For a set of 11 crystals of space group I4/m, the task is to find one with a maximum zone-centre phonon frequency without LO shift of 794.68 cm⁻¹, within 20.00 cm⁻¹. Candidates are calculated one by one with MACE-MPA-0 in MACE. The mean nearest-neighbour distance of each candidate is known from earlier calculations and is listed in the table below.

```
candidate  mean nearest-neighbour distance (Å)
HfRuPb2O6                               2.1559
Sr2RuPbO6                               2.1416
Hf4CrN5                                 2.2034
Sr2ZrNbO6                               2.1777
ScTiBi2O6                               2.0997
Sr2RuSnO6                               2.1448
Ca2TaRuO6                               2.0901
Sr2RuGeO6                               2.0690
TiAu4                                   2.8407
Ni4Re                                   2.5138
ZrHf4N5                                 2.2430
```

For crystals of space group I4/m, earlier results show that a larger mean nearest-neighbour distance mostly goes with a lower maximum zone-centre phonon frequency without LO shift, and the choice of candidates followed this trend.

The first calculation, for TiAu4, gives 177.33 cm⁻¹.

The result is below the target, so we choose a crystal with a smaller mean nearest-neighbour distance, namely Ca2TaRuO6 (2.0901 Å). It gives 787.42 cm⁻¹.

This is within the tolerance, and the search ended after two runs with this crystal.